The question here is at which thickness of a film with (010) faces the mean nearest-neighbour distance of TaNb2N3 (Amm2) reaches 2.116 Å, within 0.002 Å. We'll answer it with PBE calculations in the unnamed code. The runs are limited to 4.4, 5.9, 7.4 and 8.9 Å, with nothing in between.

Starting at 5.9 Å, we get 2.119 Å. We're over the target. To see which way things go, we try 7.4 Å, and that gives 2.148 Å. Wrong direction, so we go the other way, to 4.4 Å, and get 2.115 Å. This result meets the target within the tolerance, and with three runs made, we're finished.